Determination of the biaxial strain in the (001) plane that sets the mean nearest-neighbour distance of In4Se3S3 (P2/m)

This search looks for the biaxial strain in the (001) plane that gives In4Se3S3 (P2/m) a mean nearest-neighbour distance of 2.6309 Å, allowing 0.0030 Å. All runs are done in the unnamed plane-wave code with r2SCAN+D3(BJ). The settings at which a run can be performed are -3, -1.5, 0, +1.5 and +3 %, and no intermediate values are available.

Starting point: 0 %, with a result of 2.6141 Å. With the result too low, the search turns to the side indicated by physics: stretching a crystal usually moves its atoms apart. Accordingly, +1.5 % is run next and returns 2.6292 Å. This is within the tolerance of the target, and the search stops after two runs.